We search 10 crystals of space group Pm-3m for a longitudinal speed of sound of 3.80 km/s, allowing 0.20 km/s. One candidate at a time is calculated with LDA in VASP.

Before the search, the mean nearest-neighbour distance of each candidate is known from previous calculations, as listed below.

```
candidate	mean nearest-neighbour distance (Å)
RbAg3Cl4	2.808
Mg3ZnO4	2.090
V4N3O	2.029
ScIn3N4	2.288
Ba3SnO	2.886
NbO	2.098
Y4Se3S	2.797
NaLi3H4	2.088
YIn3N4	2.338
Sc3AlC	2.399
```

Earlier results hold a useful trend for crystals of space group Pm-3m. Their longitudinal speeds of sound mostly fall as their mean nearest-neighbour distances rise, so a larger mean nearest-neighbour distance points to a lower longitudinal speed of sound, and this guides the choice.

We start with Y4Se3S and obtain 5.04 km/s.

The result is too high. With a larger mean nearest-neighbour distance of 2.886 Å, Ba3SnO is next and gives 3.73 km/s.

The match is within the tolerance, so the search over crystals is complete.